## Setting the biaxial strain in the (001) plane for a given volume per atom of MgC2 (rutile)

For MgC2 (rutile), the biaxial strain in the (001) plane is to be found at which the volume per atom comes to 12.881 Å³, with a tolerance of 0.020 Å³. The runs are done with PET-OMat-S in UPET 0.3.1. The runs are restricted to -0.5, 0, +0.5 and +1 %.

The first run is made at +1 %, and 13.113 Å³ is obtained. Because stretching a crystal usually gives it more volume, a value that is too high indicates on which side the next setting should lie. The setting +0.5 % was taken and yielded 13.023 Å³. About −0.29 % is obtained as a linear estimate from the last two runs. −0.5 % is the nearest setting available, and 12.851 Å³ is found there. The target lies between the results at −0.5 % and +0.5 %, so 0 % is tried next. It gives 12.935 Å³. The search ends without a setting inside the tolerance. Of the two neighbouring settings −0.5 % and 0 %, whose results enclose the target of 12.881 Å³, the closer one is −0.5 %, at 12.851 Å³. Linear interpolation between them places 12.881 Å³ at about −0.32 %.